Search over biaxial strain in the (0001) plane for a given maximum zone-centre phonon frequency without LO shift of Al2SbP (R3m)

For Al2SbP (R3m), the maximum zone-centre phonon frequency without LO shift depends on the biaxial strain in the (0001) plane. Runs with MACE-MPA-0 in MACE find the biaxial strain in the (0001) plane that gives 404.13 cm⁻¹, within 0.60 cm⁻¹. The available settings are -1, -0.5, 0, +0.5 and +1 %. No other setting can be run.

First run at 0 %. Result: 408.01 cm⁻¹.
Too high. With one run, the way to go is unclear. The second run, at -0.5 %, gives 410.78 cm⁻¹.
The last two runs define a straight line. It meets the target near +0.70 %. The closest setting is +0.5 %, which gives 405.17 cm⁻¹.
The last step went the right way, but not far enough. The next run is at +1 %. It gives 402.42 cm⁻¹.
Settings +0.5 % and +1 % are neighbours. Their results bracket 404.13 cm⁻¹, but neither lies within the tolerance. No setting in between is available. Best result: +0.5 %, with 405.17 cm⁻¹. Estimate from a straight line: about +0.69 %.

Below is the full list of runs, in the order they were carried out.

```
strain (%)  max. phonon at Γ, no LO shift (cm⁻¹)
0                                         408.01
-0.5                                      410.78
0.5                                       405.17
1                                         402.42
```